The minimum direct gap of GaInSeS (P3m1) as a function of pressure, and where it hits the target

At which pressure does the minimum direct gap of GaInSeS (P3m1) reach 0.726 eV, within 0.010 eV? We answer this with PBE+D3(BJ) calculations in VASP. The settings available for the runs are 0, 1, 2, 3 and 4 GPa, and no others.

We start at 0 GPa and get 0.588 eV.

The value from the first run, made at the extreme setting, is too low. With only one direction left, we take 2 GPa next. The result is 0.662 eV.

A straight line through the last two runs reaches the target at about 3.7 GPa. The nearest available setting is 4 GPa, which gives 0.797 eV.

A linear estimate based on the last two runs gives 2.9 GPa. Next is 3 GPa, the closest available setting, with a result of 0.727 eV.

This is within the tolerance, so the search ends here.